Finding the strain along [001] under uniaxial stress that gives HfO2 (P4_2/nmc) a target density

Runs with PBEsol in Quantum ESPRESSO are used to find the strain along [001] under uniaxial stress at which the density of HfO2 (P4_2/nmc) equals 10.52 g/cm³ within 0.02 g/cm³. Calculations are available only at the following settings: -2, -1, 0, +1 and +2 %.

At 0 %, the result is 10.69 g/cm³.
So far the result is too high. It is known that stretching a crystal usually lowers its density. The search therefore continues with +1 % and obtains 10.61 g/cm³.
Drawing a straight line through the last two results puts the target near +2.1 %. At the nearest setting, +2 %, the result is 10.53 g/cm³.
That falls within the tolerance, which ends the search. It took three runs in total.

The following table summarises each of these runs in the order in which they were made.

| strain (%) | density (g/cm³) |
|---|---|
| 0 | 10.69 |
| 1 | 10.61 |
| 2 | 10.53 |